Among 13 crystals of space group Imm2, we look for one with a band gap within 0.200 eV of 2.381 eV. Calculations with WC in Quantum ESPRESSO 7.5 are run for one candidate at a time. Before these calculations, the structures had been relaxed with PBE.

We already know the mean atomic mass of each candidate. The values are these:

```
candidate	mean atomic mass (u)
SrHfAl2O6	41.61
BaCaTi2O6	36.91
Co2SiSn	66.17
BaCaHf2O6	63.04
Al3AsP2	36.30
In3Sb2As	110.48
NaNO2	17.25
Al3Sb2As	66.56
VCrP2	41.22
Ga2SbAs2P	73.67
Sr2RuS2O2	53.20
NaS2N	25.28
GaIn2Sb2As	102.97
```

Among crystals of space group Imm2, a higher mean atomic mass mostly goes with a smaller band gap, according to earlier results. We use this to choose the next candidate.

1. The search starts with Ga2SbAs2P, which gives 0.000 eV.
2. The result is below the target. We therefore turn to a crystal with a lower mean atomic mass, namely NaS2N (25.28 u), and obtain 0.460 eV.
3. To bring the value up, we pick a crystal whose mean atomic mass is lower: NaNO2, at 17.25 u. The result is 2.452 eV.

This crystal meets the target of 2.381 eV within the tolerance, so it is the one we wanted.